I looked for a crystal among 10 crystals of space group I-4m2 with a band gap of 3.59 eV, give or take 0.07 eV. Each candidate was calculated in turn with HSE06+D3(BJ) in VASP 6.6.1. The crystal structures were relaxed with PBE before these calculations.

The candidates, with their known mean atomic mass:

```
candidate   mean atomic mass (u)
GaIn2As3                    87.4
Al2Ga3N5                    33.3
GaIn2P3                     65.4
AlIn2As2P                   72.9
Al5Sb3As2                   65.0
GaSb                        95.7
In2BAs2P                    70.2
Al5As2P3                    37.8
Cd5Te2SeS2                  96.0
GaIn2As2P                   80.0
```

For crystals of space group I-4m2, earlier results point to a pattern: a higher mean atomic mass usually comes with a smaller band gap. That is what I went by here.

The search starts at In2BAs2P, whose band gap is 0.51 eV. That is too low, so next is a crystal with a lower mean atomic mass: Al2Ga3N5, with 33.3 u. It gives 3.58 eV. That is close enough to 3.59 eV, so the search ends with this crystal.